At which biaxial strain in the (11-20) plane does the density of LaFe2BiO6 (R3) reach 7.63 g/cm³, within 0.02 g/cm³? Calculations with PBE in VASP 6.6.1 answer this. Calculations are available only at the following settings: -4.5, -3, -1.5 and 0 %.

We start at 0 % and obtain 7.34 g/cm³. The value so far is too low. Since stretching a crystal usually lowers its density, the next run moves to −1.5 %, which gives 7.48 g/cm³. A straight line through the last two runs reaches the target at about −3.1 %. The nearest available setting is −3 %, which gives 7.62 g/cm³. With this value inside the tolerance, no further runs are needed.